Which of 11 crystals that contain lanthanum has a formation energy of -2.9931 eV/atom, within 0.1000 eV/atom? I calculated the formation energy with PBEsol in CP2K, one candidate at a time.

Here is the mean atomic mass of each candidate, known in advance:

```
candidate    structure  mean atomic mass (u)
La2Ti3CoO10      I-4m2                  40.0
LaIn2BiO6        P-3m1                  67.4
LaAl2BiO6       P4/mmm                  49.8
La2AlGaNi8       P-6m2                  70.3
LaYAl2O6           R32                  37.8
KLaTiO4           I4mm                  41.4
LaMg2Pt9          R-3m                 161.9
LaTiAgO4          I4mm                  51.2
LaTiSO2         P4/mmm                  50.2
LaGaO3            R-3c                  51.3
LaY2Al3O9           Cm                  36.1
```

For crystals that contain lanthanum, earlier results show a clear tendency: a higher mean atomic mass mostly comes with a higher formation energy. I let this guide the choice.

I began with LaMg2Pt9 and got -0.5881 eV/atom. The value is too high, so the next candidate has a lower mean atomic mass: LaIn2BiO6, at 67.4 u, giving -1.8803 eV/atom. The result is above the target, so I picked LaY2Al3O9, whose mean atomic mass is lower at 36.1 u. It gives -3.1109 eV/atom. A linear estimate points to a mean atomic mass of roughly 39.1 u. Among the remaining crystals, La2Ti3CoO10 is closest at 40.0 u, and its result is -2.9555 eV/atom. This crystal fits the target of -2.9931 eV/atom, and I stopped there after four runs.